Sought here is the strain along [001] under uniaxial stress at which ZrTi3O8 (C222) attains a minimum direct gap of 2.191 eV, within 0.004 eV, as calculated with PBE in Quantum ESPRESSO. Calculations can only be run at -1, 0, +1 and +2 %.

The search begins at +1 %, which gives 2.224 eV. This is above the target, and one run does not show which way to go, so a second run is made at +2 %. It gives 2.192 eV. The target of 2.191 eV is met within the tolerance, and no further runs are needed.